Starting from 13 crystals that contain zirconium, candidates were calculated one by one with PET-OMAD-S in UPET to find one with an elastic constant C33 of 175 GPa, within 20 GPa. The formation energy of each candidate was known from earlier calculations and is listed below.

```
candidate   structure  formation energy (eV/atom)
ZrTiMoN3         I4mm                     -1.3743
ZrSn3Se8         R-3m                     -0.5537
ZrVN           P4/nmm                     -1.3205
ZrHf3Al2C2       P3m1                     -0.7264
ZrPd4Si           P-6                     -0.6896
ZrHfN2          P-6m2                     -1.9269
ZrTi2C3        I4/mmm                     -0.8546
ZrTi6N7          R-3m                     -1.9446
Zr2Ti2CN3         R3m                     -1.6874
ZrCu2Sb2        P-3m1                     -0.2412
ZrTaSi         P4/nmm                     -0.7564
Zr2HfN3         P-3m1                     -1.9695
Zr4AlCd         P-6m2                     -0.2107
```

The choice of the next candidate was guided by earlier results for crystals that contain zirconium: in these, a higher formation energy was mostly found together with a lower elastic constant C33.

First, ZrVN was calculated, giving 387 GPa. This was too high, so a crystal with a higher formation energy came next: ZrCu2Sb2, with a formation energy of -0.2412 eV/atom. It gave 63 GPa. From the last two results, a straight line pointed to a formation energy of about -0.6143 eV/atom. The remaining crystal closest to this was ZrSn3Se8, with -0.5537 eV/atom. Its result was 65 GPa. Being too low, this pointed to a crystal with a lower formation energy. The choice was ZrTi2C3, with -0.8546 eV/atom, and it gave 523 GPa. A straight line through the last two results put the target at a formation energy of about -0.6260 eV/atom. Of the crystals left, ZrPd4Si came nearest (-0.6896 eV/atom), and it gave 180 GPa. The value was within the tolerance, so this crystal was taken as the result of the search.